### Search over biaxial strain in the (0001) plane for a target volume per atom of Al3In3As2N4 (P3m1)

It is to be determined at which biaxial strain in the (0001) plane the volume per atom of Al3In3As2N4 (P3m1) is 17.02 Å³, with a tolerance of 0.03 Å³. PBEsol calculations in VASP 6.6.1 are used for this. The runs are limited to -1.5, -0.75, 0, +0.75 and +1.5 %, and no other settings can be calculated.

A first run was made at 0 %, giving 16.71 Å³. With the value so far being too low, the search is moved towards +1.5 %, because stretching a crystal usually gives it more volume. This run gives 17.02 Å³. This agrees with the target of 17.02 Å³ within the tolerance. The search is therefore completed, after two runs.